The question is which of 9 crystals of three elements reaches an effective hole mass of 0.20 mₑ, within 0.05 mₑ. Candidates are calculated one after another using AM05 in SIESTA.

Earlier calculations give the minimum direct gap of every candidate:

| candidate | minimum direct gap (eV) |
|---|---|
| ZrSiO4 (Cmmm) | 1.3 |
| Al4AsP3 (Amm2) | 1.4 |
| AlGa2As3 (Cm) | 0.7 |
| ScAuO2 (P6_3/mmc) | 2.1 |
| CsPbI3 (I4/mcm) | 1.5 |
| BaClF (P4/nmm) | 5.8 |
| ZnCd3Se4 (P-43m) | 0.8 |
| MgHgS2 (R3m) | 0.9 |
| Cd3SeS2 (Imm2) | 1.0 |

For crystals of three elements, earlier calculations found a larger effective hole mass mostly where the minimum direct gap is larger. The next candidate is picked on that basis. First candidate: ScAuO2, with an effective hole mass of 0.69 mₑ. Since the value is too high, ZnCd3Se4 is tried next for its smaller minimum direct gap of 0.8 eV. It gives 0.20 mₑ. Found after two runs: this crystal is within the tolerance of the target value.